At which pressure does the volume per atom of Sb4N3F3 (C2/m) reach 14.486 Å³, within 0.100 Å³? PBEsol calculations in VASP answer this. Calculations are limited to the settings 0, 3, 6 and 12 GPa.

We start at 0 GPa and obtain 15.336 Å³. The value so far is too high. Since pressure lowers the volume per atom, the next setting is 6 GPa, which gives 13.910 Å³. The linear estimate from the last two runs is about 3.6 GPa, so the next run is at 3 GPa, the closest available setting: 14.527 Å³. The result is close enough to 14.486 Å³, and the search ends here.